To find the share of Si replaced by Ge at which Si (diamond) has a bulk modulus of 70.6 GPa (within 2.0 GPa), I did a series of PBE runs with CP2K 2026.2. Bear in mind that the only settings available for runs are 0, 25, 62.5, 87.5 and 100 %.

The first run, at 25 %, gave 81.7 GPa.

That is above the target. To see which way the value moves, a second run was needed, and at 62.5 % it gave 69.7 GPa. So 62.5 % does the job, giving 69.7 GPa against the target of 70.6 GPa, and it took two runs.